The change in volume per atom of point defects in crystals that contain oxygen: selecting a candidate with a desired value

To find a crystal with a change in volume per atom of 1.52 %, within 0.10 %, among 8 point defects in crystals that contain oxygen, the candidates are calculated successively with PBEsol in the unnamed plane-wave code. Earlier calculations provide the distance to the site's neighbours for every candidate, as given in the following table.

| candidate | crystal structure | defect | mean distance to neighbours (Å) |
|---|---|---|---|
| Th2SiGeO8 | I-4m2 | B-doped, cell of 48 atoms | 1.4926 |
| Sr4SnO6 | R-3c | Ga-doped, cell of 44 atoms | 2.0563 |
| WO3 | P4/ncc | Ag-doped, cell of 32 atoms | 1.9869 |
| ZnO | zinc blende | Ag-doped, cell of 32 atoms | 2.2030 |
| MgSiO3 | Cmcm | B-doped, cell of 60 atoms | 1.9583 |
| LiTaO3 | R3c | Ni-doped, cell of 40 atoms | 1.8995 |
| Li3AsO4 | Pmn2_1 | Cl-doped, cell of 32 atoms | 2.3198 |
| K3TaO8 | I-42m | Nb-doped, cell of 48 atoms | 2.0280 |

Previous results for point defects in crystals that contain oxygen indicate that the change in volume per atom is mostly larger where the distance to the site's neighbours is larger. This relation informs the selection.

1. The first candidate is B-doped MgSiO3, for which the change in volume per atom comes out as 1.01 %.
2. To raise the result, the search moves to a larger distance to the site's neighbours, selecting Nb-doped K3TaO8 (2.0280 Å). The value obtained is -0.05 %.
3. For Nb-doped K3TaO8, the value departs from the target rather than approaching it. This shows that the distance to the site's neighbours is not all that matters, and further candidates are considered. Being too low, this value points to a crystal with a larger distance to the site's neighbours. Ag-doped ZnO, with 2.2030 Å, is calculated next and gives 1.59 %.

This crystal thus satisfies the criterion, and the search ends here.